At which pressure does the density of Ge5Sn3 (Pm) reach 5.55 g/cm³, within 0.01 g/cm³? PBEsol calculations in the unnamed plane-wave code answer this. Runs are possible at 0, 0.5, 1 and 2 GPa, and at no other setting.

The search begins at 2 GPa, which gives 5.69 g/cm³.

The current result is too high. We use the fact that pressure raises the density and choose 1 GPa as the next setting. This run gives 5.60 g/cm³.

The last two runs, joined by a straight line, reach the target near 0.44 GPa. The run at 0.5 GPa, the nearest setting, returns 5.55 g/cm³.

This matches the target 5.55 g/cm³ within the tolerance, so no further run is needed. The search uses three runs.